Finding the biaxial strain in the (0001) plane at which Cr2AlC (P6_3/mmc) reaches a target density

Question: at which biaxial strain in the (0001) plane does the density of Cr2AlC (P6_3/mmc) reach 5.20 g/cm³, within 0.01 g/cm³? Calculations with PBE in VASP answer it. Runs are possible only at -2, -1, 0, +1 and +2 %.

A run at 0 % opens the search with 5.35 g/cm³.

With the value too high, the search turns to +2 %, because stretching a crystal usually lowers its density. The run gives 5.21 g/cm³.

The value falls within the tolerance. No further run is needed.